The task is to find, among 11 crystals that contain indium, one whose minimum direct gap equals 0.31 eV within 0.07 eV. Each candidate is calculated in turn with VASP at the optB86b-vdW level. The calculations were performed on structures previously relaxed at the PBEsol level.

The mean atomic mass of each candidate is already known and is listed below.

| candidate | mean atomic mass (u) |
|---|---|
| ScInO3 (C2/m) | 42 |
| AlGa2InAs4 (P-4m2) | 73 |
| Al2InSb3 (P3m1) | 89 |
| Ga3InN4 (Cm) | 48 |
| LaScInBiO6 (Pm) | 60 |
| AlInO3 (R-3c) | 38 |
| Al2GaInP4 (R3m) | 45 |
| GaIn6P7 (R3m) | 70 |
| Al2GaInN4 (R3m) | 37 |
| GaInO3 (C2/m) | 47 |
| YAlInN3 (P2_1) | 45 |

For crystals that contain indium, a smaller minimum direct gap has mostly been found together with a higher mean atomic mass in earlier results, and candidates are chosen on this basis. The first crystal calculated is AlInO3, with a minimum direct gap of 2.26 eV. Too high a value calls for a higher mean atomic mass, and AlGa2InAs4, with 73 u, is calculated next, yielding 0.31 eV. The crystal looked for is thus identified, its result matching the target of 0.31 eV.